Problem: at which pressure does the density of Re3B (Cmcm) reach 19.40 g/cm³, to within 0.07 g/cm³? We answer this with PET-MAD-S 1.6 calculations in UPET 0.3.1. Keep in mind that calculations are available only at 0, 5, 10, 15 and 20 GPa, so the answer has to be one of these settings.

The calculation at 20 GPa comes out at 20.37 g/cm³.

So far the result is too high. Recall that pressure raises the density. Following that, we try 15 GPa next and obtain 20.07 g/cm³.

The linear estimate through the last two runs is about 3.8 GPa. At 5 GPa, the nearest setting available, the result is 19.41 g/cm³.

This meets the target of 19.40 g/cm³ within the tolerance, so no further runs are needed.